I looked for the share of N replaced by C at which the lattice parameter a of TaW2N3 (Amm2) comes to 2.956 Å, within 0.003 Å, using rev-vdW-DF2 in VASP. The setup allows runs at 0, 16.7, 50, 83.3 and 100 % and at no other settings.

Run one, at 83.3 %: 2.946 Å.

That is too low, and one run does not show which way to go, so the second run is at 100 %. It gives 2.954 Å.

That is close enough to 2.956 Å, so no further runs are needed.